# NiF2 (rutile): minimum direct gap against biaxial strain in the (001) plane

NiF2 (rutile): which biaxial strain in the (001) plane gives a minimum direct gap of 4.29 eV, to within 0.01 eV? Calculations with PBE+U in SIESTA should answer this. We are restricted to -2.4, -1.2, 0, +1.2 and +2.4 %. Any other setting cannot be run.

Run 1, at 0 %, gives 4.36 eV. That is above the target. With only one point the direction is unclear, so a second run at +1.2 %, giving 4.33 eV. The last two runs, joined by a straight line, meet the target at roughly +2.8 %. Using +2.4 %, the nearest available, gives 4.29 eV. This is close enough to 4.29 eV, so the search ends here, after three runs.